### Biaxial strain in the (0001) plane as a control on the mean nearest-neighbour distance of SiC (R3m)

Using Tersoff in LAMMPS 22 Jul 2025, the biaxial strain in the (0001) plane is varied until the mean nearest-neighbour distance of SiC (R3m) lies within 0.001 Å of 1.883 Å. Runs are possible at 0, +1.5, +3 and +4.5 % only, so the answer has to be one of these settings.

A first run is made at +1.5 % and gives 1.876 Å. It is known that stretching a crystal usually moves its atoms apart. With the current value too low, this points to +4.5 %, and the result there is 1.883 Å. That result lies close enough to 1.883 Å, so no further run is needed.